Which of 9 crystals of four elements has a band gap of 4.943 eV, within 0.100 eV? We calculate the band gap for one candidate at a time, with G0W0@r2SCAN in VASP. The structures used here come from an earlier relaxation with r2SCAN, a different method.

Here are the candidates with their known mean atomic mass:

| candidate | structure | mean atomic mass (u) |
|---|---|---|
| Ba2TiSnO6 | Fm-3m | 53.7 |
| CdCu2SiS4 | I-42m | 49.5 |
| Si2GeSnO8 | Pm | 31.3 |
| HfSnPb2O6 | P4/mmm | 80.8 |
| LaSc3Bi2O9 | Cm | 55.7 |
| Sr2ZrTiO6 | P4/mmm | 41.0 |
| CdCu2SiS4 | I-4 | 49.5 |
| TaPb2BiO6 | Pmm2 | 90.0 |
| GaIn4As2P3 | Imm2 | 77.2 |

Earlier results show a rule for crystals of four elements: if the mean atomic mass is higher, the band gap is mostly smaller. The choice follows this rule.

The first candidate is CdCu2SiS4 (I-42m), with a band gap of 1.764 eV. That is too low, so the next crystal should have a lower mean atomic mass: Si2GeSnO8, with 31.3 u. It gives 4.971 eV. This is the crystal we were looking for.